Target: a formation energy of -3.32 eV/atom, within 0.10 eV/atom, among 13 crystals of four elements. Each candidate is calculated in turn using PBEsol in SIESTA.

Below is the volume per atom of each candidate, taken from earlier calculations.

| candidate | structure | volume per atom (Å³) |
|---|---|---|
| LaLuAl2O6 | Imm2 | 10.5 |
| AlInSbAs | Ima2 | 28.8 |
| Hf2SiGeO8 | C2/m | 10.6 |
| ZnSnBiP | Pmm2 | 28.4 |
| NaMg2AlTe4 | I-42m | 34.0 |
| Sr2H2BrCl | P4mm | 20.0 |
| Al3NiCuRu3 | Amm2 | 12.8 |
| Mg3Si2GeSb6 | P31m | 31.4 |
| TlSbPBr | R3m | 28.0 |
| AlGa3As3N | Pmm2 | 19.4 |
| LaScAl2O6 | Fm-3m | 10.2 |
| BaHfAl2O6 | P4/mmm | 10.4 |
| Li4Mg4Bi3As | P-43m | 24.4 |

Among crystals of four elements, a larger volume per atom has mostly gone with a higher formation energy in earlier results. The choice follows this. The search starts with TlSbPBr, which gives -0.32 eV/atom. Too high, so the search moves to a smaller volume per atom and takes LaScAl2O6, with 10.2 Å³. The result is -3.35 eV/atom. Target met: LaScAl2O6 gives -3.35 eV/atom, after two runs in all.